# Screening crystals of three elements for a target density of states near the Fermi level

We are looking for a crystal with a density of states near the Fermi level of 0.36 states/eV per atom, give or take 0.03 states/eV per atom, among 8 crystals of three elements. Each candidate is calculated in turn with BEEF-vdW, using VASP. Earlier calculations give the following values of mean nearest-neighbour distance for the candidates.

```
candidate  structure  mean nearest-neighbour distance (Å)
TiMoSi4         F222                               2.5133
WSiC2         P6_3mc                               1.9378
AgPtMo6         Pm-3                               2.5777
Ni5GeAs       P4/mmm                               2.4150
NbPb2O4       I4/mmm                               2.1736
TiTa3Si2        Fmm2                               2.5963
PtIrMo6         Pm-3                               2.5676
Y2Sc2O        P4/mmm                               2.5299
```

The choice is steered by earlier results for crystals of three elements, in which mean nearest-neighbour distance and density of states near the Fermi level mostly rise together, a larger mean nearest-neighbour distance going with a higher density of states near the Fermi level.

The first candidate is Ni5GeAs, and its density of states near the Fermi level comes out as 0.64 states/eV per atom. Too high. Moving to a smaller mean nearest-neighbour distance, we try NbPb2O4 (2.1736 Å), which gives 0.43 states/eV per atom. Above target, hence a candidate with a smaller mean nearest-neighbour distance: WSiC2, with 1.9378 Å, giving 0.38 states/eV per atom. This crystal meets the target of 0.36 states/eV per atom, so no further candidates need checking.